Finding the biaxial strain in the (0001) plane at which Hf3Al3C5 (P6_3/mmc) reaches a given mean nearest-neighbour distance

The question is this. At which biaxial strain in the (0001) plane does the mean nearest-neighbour distance of Hf3Al3C5 (P6_3/mmc) reach 2.116 Å, within 0.002 Å? Calculations with r2SCAN in the unnamed code will answer it. Calculations are available only at the following settings: -2, -1, 0, +1 and +2 %.

At -2 %, the starting point, the value is 2.102 Å. The current value is too low. We recall that stretching a crystal usually moves its atoms apart. This points to 0 % as the next setting, and the calculation gives 2.126 Å. A straight line through the last two runs reaches the target at about -0.8 %. The nearest available setting is -1 %. It gives 2.116 Å. This lies within the tolerance of the target, so the search ends.